For InAlN2 (R3m), the mean nearest-neighbour distance depends on the biaxial strain in the (0001) plane. We look for the setting that gives 1.954 Å, within 0.001 Å, using PBEsol in Quantum ESPRESSO 7.5. Runs can only be made at -1, -0.5, 0, +0.5 and +1 %.

The first run, at 0 %, gives 1.951 Å. Here the result is too low. Since stretching a crystal usually moves its atoms apart, we can tell where to look rather than guess. The next run uses +1 %, and it yields 1.957 Å. A linear estimate from the last two runs puts the target at about +0.50 %. The closest setting we can use is +0.5 %, and it gives 1.954 Å. This meets the target of 1.954 Å within the tolerance. The search took three runs.